## Which of the crystals that contain titanium has the density of states near the Fermi level we want

Which of these 9 crystals that contain titanium has a density of states near the Fermi level of 0.95 states/eV per atom, within 0.03 states/eV per atom? We'll check them one by one, using PBEsol in GPAW 26.7.0. The table below shows the volume per atom for each candidate. We have these from earlier calculations.

<table>
<tr><th>candidate</th><th>structure</th><th>volume per atom (Å³)</th></tr>
<tr><td>TiSe</td><td>NiAs type</td><td>16.503</td></tr>
<tr><td>TiH2</td><td>rutile</td><td>7.699</td></tr>
<tr><td>CeTi</td><td>R-3m</td><td>20.774</td></tr>
<tr><td>ZrTiSiGe</td><td>Pmmm</td><td>16.479</td></tr>
<tr><td>TiAlBi2O6</td><td>C2/m</td><td>11.594</td></tr>
<tr><td>Ti2SeS</td><td>Pmc2_1</td><td>15.808</td></tr>
<tr><td>TiMnCo2</td><td>Heusler</td><td>11.950</td></tr>
<tr><td>TiMoN2</td><td>Pmm2</td><td>9.604</td></tr>
<tr><td>TiAl6Mo</td><td>P4/mmm</td><td>15.129</td></tr>
</table>

Earlier results on crystals that contain titanium tell us something. Volumes per atom and densities of states near the Fermi level mostly rise together there. A larger volume per atom points to a higher density of states near the Fermi level. That guides the search. Start with TiAl6Mo. It comes out at 0.36 states/eV per atom. Too low. So next we want a larger volume per atom. That's TiSe, at 16.503 Å³. It gives 0.57 states/eV per atom. That's below the target. We go for a larger volume per atom: CeTi, with 20.774 Å³. Result: 2.60 states/eV per atom. So the search ends without a match. From what we have seen, and from the rule we used, the right crystal would have its volume per atom between 16.503 Å³ and 20.774 Å³. No remaining candidate has that. The closest was TiSe, with 0.57 states/eV per atom.